Task: set the biaxial strain in the (001) plane so that the density of ScAlN2 (P4/nmm) is 4.033 g/cm³, within 0.009 g/cm³. Method: r2SCAN. Program: VASP 6.6.1. Calculations can be done at 0, +0.8, +1.6 and +2.4 % and at no other setting.

First run at 0 %. Result: 4.143 g/cm³.

Result so far: too high. From physics, stretching a crystal usually lowers its density. The search therefore continues with +0.8 %, which gives 4.098 g/cm³.

From the last two runs, a straight line puts the target at about +1.96 %. At +1.6 %, the closest setting, the run gives 4.053 g/cm³.

The step helped, but more is needed. At +2.4 %, the run gives 4.009 g/cm³.

No setting meets the tolerance. The neighbouring settings +1.6 % and +2.4 % give results on either side of 4.033 g/cm³. Neither is close enough. The closest is +1.6 %, with 4.053 g/cm³. A straight line between the two results reaches 4.033 g/cm³ at about +1.96 %.